Locating the pressure at which Li2TaNbO6 (P4/m) reaches a target band gap

We search for the pressure at which the band gap of Li2TaNbO6 (P4/m) reaches 2.041 eV within 0.008 eV, using PBEsol calculations in Quantum ESPRESSO 7.5. Before computing these values, we optimize the structures with PBE. The available settings are limited to 0, 5, 10 and 20 GPa.

A first run at 0 GPa gives a value of 1.987 eV. The result at the extreme setting lies below the target, which leaves settings on a single side. Of these, 10 GPa is the next to run, and it returns 2.091 eV. The last two runs define a straight line that meets the target at about 5.2 GPa. We therefore calculate at 5 GPa, the nearest option, which gives 2.043 eV. This value is within the tolerance, which ends the search.

We summarize all of these runs in the table below, listed in the order in which they ran.

```
pressure (GPa),band gap (eV)
0,1.987
10,2.091
5,2.043
```